### Searching crystals of three elements for a wanted mean nearest-neighbour distance

Which of these 11 crystals of three elements has a mean nearest-neighbour distance of 2.7482 Å, within 0.0400 Å? We calculate the mean nearest-neighbour distance for one candidate at a time, using CHGNet 0.3.0 in the chgnet package. The mean atomic mass is already known for every candidate. Here it is:

```
candidate  structure  mean atomic mass (u)
ScCoSi          Pnma                    44
AlGaS3          C2/m                    39
Si3GeO8         P2/m                    24
Zr3TiZn8         R3m                    70
Ti2MnFe       P4/mmm                    52
Sn8SeS7         P2/m                    78
Be3CdO4           Pm                    25
Lu3InN         Pm-3m                   131
Ti5Al2C3        R-3m                    33
ZrWO4           P2/c                    57
Zr3HfO8        P-4m2                    48
```

To choose well, we use what earlier results show for crystals of three elements, namely that a higher mean atomic mass mostly comes with a larger mean nearest-neighbour distance.

For Ti5Al2C3, the first one we try, the mean nearest-neighbour distance is 2.2595 Å. Too low. So we look for a higher mean atomic mass and choose Zr3TiZn8, at 70 u. Its result is 2.7291 Å. This crystal meets the target of 2.7482 Å, so no more candidates need to be checked. In total the search took two runs.